# Screening crystals of space group Pmmm that contain antimony by formation energy

The aim is to find, among 9 crystals of space group Pmmm that contain antimony, one with a formation energy of -0.59 eV/atom ± 0.03 eV/atom. Candidates are calculated one by one with PET-OMAD-S in UPET 0.3.1.

For each candidate, the volume per atom from earlier calculations is shown in the table.

| candidate | volume per atom (Å³) |
|---|---|
| CaZn2BiSb | 28.16 |
| Ba2AuSbSe4 | 30.16 |
| CaZn2SbP | 22.12 |
| LiLaCdSb2 | 25.41 |
| CaZn2SbN | 17.38 |
| Ba2AuSbS4 | 28.05 |
| LiLaCdSbAs | 23.34 |
| Ag3AuPd3Sb | 16.29 |
| SrCaSbI | 34.52 |

Earlier data on crystals of space group Pmmm that contain antimony show a trend. A larger volume per atom mostly comes with a lower formation energy. The first candidate is Ba2AuSbSe4. Its formation energy comes out at -0.86 eV/atom. The value is below the target, so we pick a smaller volume per atom. LiLaCdSb2 has 25.41 Å³ and gives -0.58 eV/atom. This crystal matches the target. No further candidates are needed.